The question is which biaxial strain in the (0001) plane brings the density of YAlO3 (R32) to 4.776 g/cm³, within 0.009 g/cm³. Calculations with r2SCAN in VASP answer it. Runs are possible only at -2, -1, 0, +1 and +2 %.

The first run, at 0 %, gives 4.792 g/cm³. So far the result is too high. Since stretching a crystal usually lowers its density, the next setting is +1 %. It gave 4.746 g/cm³. No available setting hits 4.776 g/cm³ within the tolerance. The target lies between the results for 0 % and +1 %. The closest is 0 %, with 4.792 g/cm³. Interpolating linearly between 0 % and +1 % gives about +0.3 %.